**The biaxial strain in the (0001) plane needed for a set mean nearest-neighbour distance of MgZnSeS (P3m1)**

Search over biaxial strain in the (0001) plane for MgZnSeS (P3m1), target mean nearest-neighbour distance 2.4744 Å within 0.0010 Å, using PET-OMat-S in UPET. Runs are possible only at 0, +1, +2 and +3 %.

The first setting, 0 %, gives 2.4556 Å.

The value is too low. Since stretching a crystal usually moves its atoms apart, the next setting is +2 %, which gives 2.4743 Å.

The target of 2.4744 Å is met within tolerance, so the search stops here.